**Looking through crystals that contain antimony for a crystal of the right mean nearest-neighbour distance**

Here the search is over 11 crystals that contain antimony for a mean nearest-neighbour distance of 2.549 Å, allowing 0.020 Å. The calculations are done one at a time with PET-OMAD-S in UPET. Each candidate's mean atomic mass is known beforehand and shown below.

| candidate | structure | mean atomic mass (u) |
|---|---|---|
| AlGa3SbP3 | R3m | 56.4 |
| In3AgSbAsSe2 | Pmm2 | 100.9 |
| AlGaInSb2P | C222_1 | 81.0 |
| Ga2In3Sb4As | R3m | 104.6 |
| SnPbSbCl | Amm2 | 120.8 |
| Al2In2Sb3As | Pmm2 | 90.5 |
| InSb | CsCl type | 118.3 |
| Al3Ga3Sb5As | P3m1 | 81.2 |
| Ga2InSbAs2 | P3m1 | 87.6 |
| TiSb | zinc blende | 84.8 |
| In4Bi3Sb | P-43m | 151.0 |

Among crystals that contain antimony, the earlier results show a trend: a higher mean atomic mass mostly comes with a larger mean nearest-neighbour distance. This tells us where to look. The first candidate, In4Bi3Sb, gives 2.866 Å. Since the result is too high, I moved to a crystal with a lower mean atomic mass, namely InSb (118.3 u), which gives 3.229 Å. The result for InSb moved away from the target, against the rule of thumb, so the mean atomic mass is not the only thing that matters here. Since the result is too high, I moved to a crystal with a lower mean atomic mass, namely AlGa3SbP3 (56.4 u), which gives 2.383 Å. The value is below the target. A crystal with a higher mean atomic mass is needed, so I took AlGaInSb2P (mean atomic mass of 81.0 u), and it gives 2.554 Å. That is within tolerance, so this crystal is the answer to the search.